Selecting among crystals that contain aluminium by minimum direct gap

This search covers 9 crystals that contain aluminium. The target minimum direct gap is 1.8 eV, with a tolerance of 0.1 eV. One candidate at a time is calculated with PBE, using the unnamed code.

The following table lists the volume per atom of the candidates. Each value is taken from earlier calculations.

```json
[
  {"candidate": "LaAlO3", "structure": "R-3c", "volume per atom (Å³)": 11.16},
  {"candidate": "AlZnInO4", "structure": "R3m", "volume per atom (Å³)": 11.59},
  {"candidate": "Al2O3", "structure": "corundum", "volume per atom (Å³)": 8.76},
  {"candidate": "CaAlSiH", "structure": "P3m1", "volume per atom (Å³)": 17.46},
  {"candidate": "AlN", "structure": "P4_2/mnm", "volume per atom (Å³)": 11.08},
  {"candidate": "AlAs", "structure": "zinc blende", "volume per atom (Å³)": 23.49},
  {"candidate": "MgAl2O4", "structure": "spinel", "volume per atom (Å³)": 9.73},
  {"candidate": "AlP", "structure": "zinc blende", "volume per atom (Å³)": 20.88},
  {"candidate": "AlN", "structure": "zinc blende", "volume per atom (Å³)": 10.67}
]
```

For crystals that contain aluminium, earlier results link volume per atom and minimum direct gap. When the volume per atom is larger, the minimum direct gap is mostly smaller. This guides the search.

CaAlSiH is the first candidate. It gives a minimum direct gap of 1.2 eV.

The value lies below the target. So the next candidate should have a smaller volume per atom. We take AlZnInO4, whose volume per atom is 11.59 Å³. The result is 1.8 eV.

The result lies within the tolerance. So this is the crystal sought.